## On the choice of strain along [001] under uniaxial stress that gives YAlO3 (Pnma) a desired band gap

Calculations with PBEsol in GPAW are used to determine the strain along [001] under uniaxial stress at which YAlO3 (Pnma) attains a band gap of 5.530 eV, to within 0.020 eV. The calculations, however, can be carried out only at the settings -2, -1, 0, +1 and +2 %, and the answer must therefore be sought among these values.

At 0 %, the starting point, the result is 5.648 eV. The result exceeds the target. With only one run it is not yet known which way the setting should change, so a second run follows at +2 %, and it yields 5.494 eV. Since the target falls between the values found at 0 % and +2 %, we try +1 %, which lies between them, and obtain 5.576 eV. With +1 % and +2 % adjacent among the available settings and their results lying on opposite sides of 5.530 eV, no setting remains that could satisfy the tolerance. The nearest result, 5.494 eV, comes from +2 %. A linear estimate between the two suggests that the target would be met at about +1.6 %.